# Screening crystals that contain lutetium for a crystal with a given Debye temperature

To find a crystal among 12 crystals that contain lutetium whose Debye temperature is 329.0 K, within 9.0 K, we run SevenNet-0 calculations in SevenNet for one candidate at a time.

We already know the mean atomic mass of every candidate, as the table below shows.

\begin{tabular}{lrr}
\hline
candidate & structure & mean atomic mass (u) \\
\hline
LuYO3 & P3m1 & 62.37 \\
LuAlGaInO6 & Cm & 48.25 \\
LuHS & P4/nmm & 69.35 \\
LuAl2BiO6 & R3 & 53.39 \\
LaLu2AlO6 & R3 & 61.18 \\
LuScTa2O8 & Cm & 59.15 \\
LuScTe2 & R-3m & 118.78 \\
LuYSi2O7 & C2 & 39.28 \\
Lu3InO6 & Pm & 73.57 \\
LaLuCO & R3m & 85.47 \\
La3LuO6 & R-3 & 68.77 \\
LuScSi2O7 & C2 & 35.28 \\
\hline
\end{tabular}

Earlier results for crystals that contain lutetium show that those with a higher mean atomic mass mostly have a lower Debye temperature. This guides the choice of the next candidate. A first calculation for LaLu2AlO6 yields a Debye temperature of 395.5 K. The result is too high. Following the rule of thumb, we pick Lu3InO6, which has a higher mean atomic mass of 73.57 u, and obtain 329.9 K. This crystal is the one we were looking for, found after two runs.